### Solving for biaxial strain in the (001) plane: the density of Zn2GaPN4 (I-4)

At which biaxial strain in the (001) plane does the density of Zn2GaPN4 (I-4) reach 5.717 g/cm³, within 0.007 g/cm³? LDA calculations in CP2K 2026.2 answer this. Runs are possible at 0, +1, +2 and +3 %, and at no other setting.

A first run at +3 % returns 5.625 g/cm³. The current result is too low. We use the fact that stretching a crystal usually lowers its density and choose +1 % as the next setting. This run gives 5.713 g/cm³. The result meets the target 5.717 g/cm³ within the tolerance, and we stop here after two runs.